The aim here is to find the pressure at which the lattice parameter a of TaSi5Ge6 (P-4m2) reaches 3.900 Å within 0.007 Å, using PBEsol calculations in GPAW 26.7.0. Runs are available at 0, 2, 4 and 6 GPa and at no other settings, which means the setting in question can only be one of these.

The initial run is made at 0 GPa and gives 3.921 Å. It is known that pressure usually shortens the lattice parameters. With the current value too high, this pointed the search toward 2 GPa, and the run there gave 3.887 Å. Although 3.900 Å falls between the results of the adjacent settings 0 GPa and 2 GPa, neither lies within the tolerance, so the search ends without a match. The best available setting is 2 GPa, giving 3.887 Å, and interpolating linearly between the two results gives about 1.2 GPa.